We sought the biaxial strain in the (0001) plane at which the volume per atom of HfMoCN (P3m1) reaches 11.177 Å³ within 0.030 Å³, using PBEsol calculations in Quantum ESPRESSO. Calculations are available only at the following settings: -1.5, 0, +1.5 and +3 %.

The first setting, 0 %, gives a value of 10.719 Å³. Because stretching a crystal usually gives it more volume, a value that is too low indicates on which side the target lies. The next run was therefore made at +3 % and yielded 11.168 Å³. The tolerance is thus satisfied, and the search terminates after two runs.